Our aim was to find a candidate among 10 crystals that contain scandium with an effective electron mass within 0.04 mₑ of 1.20 mₑ. The calculations were done one crystal at a time in SIESTA 5.4.2 with optB88-vdW. All crystal structures come from an earlier relaxation with PBE.

The table below lists the minimum direct gap of each candidate, taken from earlier calculations.

```
candidate           minimum direct gap (eV)
ScIn5N6 (Pmm2)                        0.310
ScTaPb2O6 (Fm-3m)                     2.573
YScGa2N4 (R3m)                        1.125
LuScO3 (P-3m1)                        3.894
ScAlGa2N4 (R3m)                       1.951
Sc2AlGaO6 (Cm)                        2.763
LiScS2 (R3m)                          2.575
Sc3InO6 (R3)                          3.824
La2ScAlO6 (P4/mmm)                    2.990
ScAl2Ga3N6 (Cm)                       2.770
```

To pick candidates, we used a trend from earlier results for crystals that contain scandium. There, a larger minimum direct gap mostly comes with a larger effective electron mass.

We started with ScAlGa2N4, which gives 0.35 mₑ.

This is too low, so next we tried a crystal with a larger minimum direct gap: LuScO3, whose minimum direct gap is 3.894 eV. It gives 1.19 mₑ.

This crystal fits the target of 1.20 mₑ, and the search ends after two runs.